# Search for the strain along [100] under uniaxial stress that gives Ni2Pt (Immm) the wanted density

Using LAMMPS with MEAM, a series of runs for Ni2Pt (Immm) was made to locate the strain along [100] under uniaxial stress that gives a density of 14.183 g/cm³ to within 0.008 g/cm³. Only the settings -3, -2, -1 and 0 % were accessible in the calculations.

At 0 %, the initial value is 14.077 g/cm³. The value obtained so far is too low. Since stretching a crystal usually lowers its density, the next run uses -2 %, which gives 14.157 g/cm³.

The linear estimate based on the last two runs is about -2.6 %. Running at the nearest available setting, -3 %, yields 14.199 g/cm³. The settings -3 % and -2 % are neighbours among those available, and the target of 14.183 g/cm³ lies between their results. Neither result is within the tolerance, however. The closer of the two is -3 %, with 14.199 g/cm³, and a straight line between the two results reaches 14.183 g/cm³ at about -2.6 %.